Using r2SCAN in the unnamed code, I searched for the share of O replaced by C at which PbO2 (rutile) has a lattice parameter a of 5.0299 Å, to within 0.0040 Å. The available runs cover 0, 3.12, 6.25 and 12.5 % and nothing in between.

The run at 0 % comes out at 4.9862 Å. My first run used a setting at one end of the available range, and the value came out too low. That left only the settings on one side. I ran 3.12 % next, and it gave 5.0062 Å. By a linear estimate from the last two runs, the target lies near 6.8 %. I run the closest available setting, 6.25 %, and get 5.0322 Å. This lies close enough to the target of 5.0299 Å, and I stopped after three runs.